Finding a crystal with the right defect formation energy among tin vacancies in crystals that contain sulfur

Let's find a crystal among 9 tin vacancies in crystals that contain sulfur whose defect formation energy is 3.006 eV, within 0.100 eV. We run UPET with PET-MAD-S 1.6 on one candidate at a time.

Here is the maximum shift of a host atom for each candidate, known from earlier calculations:

```
candidate  crystal structure                                               defect  max. shift of a host atom (Å)
GeSnSeS                  R3m                         Sn vacancy, cell of 27 atoms                          0.276
TaSnS2              P6_3/mmc                         Sn vacancy, cell of 31 atoms                          0.017
PbSnS2                  R-3m                         Sn vacancy, cell of 27 atoms                          0.213
Cu2ZnSnS4                I-4                         Sn vacancy, cell of 31 atoms                          0.148
TaSn2SeS5                  –                  Sn vacancy, sheet, cell of 35 atoms                          0.261
NbSnS2              P6_3/mmc                         Sn vacancy, cell of 31 atoms                          0.278
Sn2SeS3                 Ima2  Sn vacancy (next to 4 S and 2 Se), cell of 23 atoms                          1.080
HfSnS4                  Imma                         Sn vacancy, cell of 23 atoms                          0.838
ZrSn3S8                 R-3m                         Sn vacancy, cell of 23 atoms                          0.826
```

To choose the next candidate, we lean on earlier results for tin vacancies in crystals that contain sulfur, which show that those with a larger maximum shift of a host atom mostly have a higher defect formation energy.

1. We begin with the Sn vacancy in Sn2SeS3. The calculation gives 3.861 eV.
2. The result exceeds the target. The next choice, the Sn vacancy in HfSnS4, has a smaller maximum shift of a host atom of 0.838 Å and gives 4.576 eV.
3. The Sn vacancy in HfSnS4 doesn't follow the rule of thumb, since its result lies further from the target. So there is more to it than the maximum shift of a host atom. To bring the value down, the search moves to a smaller maximum shift of a host atom and takes the Sn vacancy in NbSnS2 (0.278 Å), which gives 0.765 eV.
4. This is below the target. The next crystal is the Sn vacancy in ZrSn3S8, whose maximum shift of a host atom of 0.826 Å is larger. It gives 2.952 eV.

So this crystal is the one we wanted, and we are done.